## Screening films with (0001) faces that contain platinum for a given work function

Which of 9 films with (0001) faces that contain platinum has a work function of 5.03 eV, within 0.02 eV? We answer this by calculating the work function of one candidate after another with PBE in VASP. Values of mean nearest-neighbour distance for all candidates, known from earlier calculations, are collected in the table below.

| candidate | crystal structure | film | mean nearest-neighbour distance (Å) |
|---|---|---|---|
| Pt2Si3(0001) | P6_3/mmc | 12.1 Å | 2.450 |
| PtRu(0001) | – | 9 Å, Pt at the surface | 2.633 |
| Pt2Rh(0001) | CdI2 type | 13.6 Å | 2.740 |
| Fe2Ni9Pt(0001) | P-3m1 | 12.4 Å | 2.499 |
| NiPtRe6(0001) | – | 9 Å, Pt at the surface | 2.610 |
| FeCoPt(0001) | – | 12 Å, Pt at the surface | 2.496 |
| AuPtRh(0001) | – | 14 Å, Au at the surface | 2.746 |
| PtRhIr(0001) | – | 14 Å, Ir at the surface | 2.690 |
| AgAuPt2(0001) | – | 7 Å, Pt at the surface | 2.864 |

Earlier results for films with (0001) faces that contain platinum show that those with a larger mean nearest-neighbour distance mostly have a larger work function. This guides the choice of candidates.

We start with AgAuPt2(0001), which gives 5.74 eV. This is above the target, so a crystal with a smaller mean nearest-neighbour distance is next: PtRu(0001), with 2.633 Å. It gives 5.41 eV. To lower the result, we select Fe2Ni9Pt(0001), with a smaller mean nearest-neighbour distance of 2.499 Å. Its value is 5.03 eV. This crystal meets the target, and no further candidates are examined.